To find the share of Pd replaced by Pt at which the density of Li2Pd3SN8 (R-3m) comes to 5.34 g/cm³ within 0.10 g/cm³, we ran r2SCAN calculations in the unnamed code. Runs were only possible at 0, 33.3, 66.7 and 100 %.

We started at 66.7 %, which gave 7.23 g/cm³.

Because the value was too high and one run gave no direction, we made a second run at 0 %. It came out at 5.36 g/cm³.

It lay within the tolerance, and the search stopped there.